I looked for the strain along [100] under uniaxial stress at which the transverse strain of AlIn3As4 (Cm) reaches -0.246 %, within 0.050 %, by calculating it with PET-MAD-S 1.6+D3(BJ) in UPET. Only -2, -1, +1 and +2 % can be used as settings.

I started at +2 %, which gives -0.469 %. I found the value to be too low. As a crystal that is stretched in one direction usually shrinks across it, the next setting to try was -1 %, and it gave 0.270 %. Drawing a straight line through the two most recent results puts the target at roughly +1.1 %. The nearest setting I can use is +1 %. It gives -0.232 %. This falls within the tolerance, which ends the search after three runs.